We are looking for a crystal among 12 gallium-doped crystals that contain oxygen whose maximum gap near the Fermi level is 3.47 eV, give or take 0.10 eV. Each candidate is calculated separately with PBE in Quantum ESPRESSO. We start from the change in volume per atom of each candidate, which earlier calculations provide. The table shows the values.

| candidate | crystal structure | defect | change in volume (%) |
|---|---|---|---|
| HfGeO4 | Cmmm | Ga-doped, cell of 24 atoms | 1.25 |
| MgZn5O6 | Cm | Ga-doped, cell of 24 atoms | 1.10 |
| ZrMnO3 | R3c | Ga-doped, cell of 40 atoms | -0.44 |
| MgZn4O5 | Cm | Ga-doped, cell of 30 atoms | 0.75 |
| Si3GeO8 | Cmmm | Ga-doped, cell of 24 atoms | 3.87 |
| HfTiGe2O8 | I-4m2 | Ga-doped, cell of 24 atoms | 1.00 |
| Mg3Zn2O5 | C2/m | Ga-doped, cell of 30 atoms | 1.70 |
| ZnO | zinc blende | Ga-doped, cell of 32 atoms | 0.62 |
| In2O3 | R-3c | Ga-doped, cell of 30 atoms | -2.15 |
| Hf2SiSnO8 | I-4m2 | Ga-doped, cell of 48 atoms | 1.38 |
| Sc2Si2O7 | C2/m | Ga-doped, cell of 33 atoms | 2.55 |
| CdAl2O4 | spinel | Ga-doped, cell of 56 atoms | -0.62 |

We can use a trend from earlier results here. For gallium-doped crystals that contain oxygen, those with a larger change in volume per atom mostly also have a larger maximum gap near the Fermi level.

The search begins with Ga-doped Mg3Zn2O5. Its maximum gap near the Fermi level is 2.33 eV. To bring the result up, we choose Ga-doped Si3GeO8, whose change in volume per atom of 3.87 % is larger. Its result is 3.48 eV. With this result, the crystal we were after has been found.